Using LDA in CP2K 2026.2, we look for the pressure at which LaYGa2O6 (P4/mmm) has a volume per atom of 10.50 Å³, give or take 0.03 Å³. The workflow supports runs at 0, 3, 6 and 12 GPa and at no other settings.

Our first run is at 0 GPa and gives 11.03 Å³. With the value too high at this point, the physics helps: pressure lowers the volume per atom. Following that, the next setting is 3 GPa, which gave 10.88 Å³. A straight line through the last two runs reaches the target at about 10.6 GPa. The nearest available setting is 12 GPa, which gives 10.49 Å³. This meets the target of 10.50 Å³ within the tolerance, so no further runs are needed.